Target in-plane stress for Si (Cmcm): search over biaxial strain in the (100) plane

This search targets an in-plane stress of −4.41 GPa, within 0.60 GPa, for Si (Cmcm), varying the biaxial strain in the (100) plane. All runs use PBEsol in the unnamed code. Runs can be performed at -3, -1.5, +1.5 and +3 %, and at no other setting.

The first run, at −1.5 %, gives −2.98 GPa.

It is known that more stretching needs more tensile stress. As the value was too high, the search moved to −3 %, and the result was −6.01 GPa.

Neither −3 % nor −1.5 % gives a result within the tolerance of the target value, although the target of −4.41 GPa lies between their results and no setting lies between them. The best available result is −2.98 GPa, at −1.5 %. By linear interpolation, the target would be reached near −2.2 %.